This search asks which biaxial strain in the (001) plane gives V3B2 (P4/mbm) a volume per atom of 9.520 Å³, within 0.020 Å³. The calculations are done with vdW-DF3-opt2 in Quantum ESPRESSO. Runs can be done at -1.6, -0.8, 0, +0.8 and +1.6 %, but not at any setting in between or beyond.

The first run, at 0 %, gives 9.728 Å³. The current result is too high. Given that stretching a crystal usually gives it more volume, the setting −1.6 % is the sensible next step, and it yields 9.509 Å³. With 9.509 Å³ at −1.6 %, the target of 9.520 Å³ is met after two runs.